This search looks for the pressure that gives AlInAs2 (P-4m2) a volume per atom of 25.1 Å³, within 0.1 Å³. Each run is a calculation with LAK in VASP 6.6.1. The calculations could be run only at 0, 2, 4, 6 and 8 GPa.

A first run at 6 GPa returns 24.5 Å³. So far the value is too low. Physics tells us that pressure lowers the volume per atom. That points the search toward 4 GPa. The run there gives 25.1 Å³. That counts as a match for 25.1 Å³. The search stops after two runs.